The question is at which biaxial strain in the (010) plane the minimum direct gap of Si2GeSnO8 (Imm2) reaches 2.564 eV, within 0.060 eV. Calculations with PBEsol in VASP 6.6.1 answer it. The set of accessible settings is limited to -2, -1, 0, +1 and +2 %.

A first run at +2 % gives 2.027 eV. The first run used a setting at one end of the range. Its result was too low. Only settings on one side now remain. The next run uses 0 %. It gives 2.604 eV. At 0 % the value is 2.604 eV. This is close enough to 2.564 eV. In total, two runs were made. An exact 2.564 eV would follow at roughly +0.14 %, by interpolation between runs.